Calculations with LDA in VASP 6.6.1 are used to determine the biaxial strain in the (001) plane at which MgS (rock salt) has a birefringence of 0.0180, to within 0.0020. No settings other than -2, -1, 0, +1 and +2 % were considered in the runs.

The first run, at 0 %, gives 0.0000. As the result is too low and the direction of change is not yet known, a second calculation at −2 % follows, giving 0.0189. That result is close enough to the target, so no further runs are needed. In total the search took two runs. To reach exactly 0.0180, an interpolation between the runs suggests a setting of about −1.90 %.